Crystals of space group P4/mmm screened for a prescribed effective electron mass

The aim is to identify which of 9 crystals of space group P4/mmm has an effective electron mass of 0.752 mₑ within 0.010 mₑ. Candidates are calculated one after another with vdW-DF-C09 in SIESTA 5.4.2.

For each candidate, the minimum direct gap obtained in earlier calculations is shown below.

| candidate | minimum direct gap (eV) |
|---|---|
| Ba2ZrPbO6 | 1.4 |
| ScAlN2 | 0.6 |
| Mg2HfTiO6 | 1.3 |
| Ca2SO | 2.2 |
| SrTi2SnO6 | 1.7 |
| Ba2ZrSnO6 | 2.2 |
| Sr2TiSnO6 | 2.4 |
| YH2F | 2.5 |
| SrTiSnPbO6 | 2.4 |

For crystals of space group P4/mmm, it is known from earlier results that a larger minimum direct gap is mostly accompanied by a larger effective electron mass. This trend is used to select the next candidate.

1. The first candidate is SrTiSnPbO6, for which an effective electron mass of 0.447 mₑ is obtained.
2. This result is below the target, so a crystal with a larger minimum direct gap is taken next: YH2F, whose minimum direct gap is 2.5 eV. It gives 0.757 mₑ.

With this result inside the tolerance, the crystal is identified as the one sought, after two runs.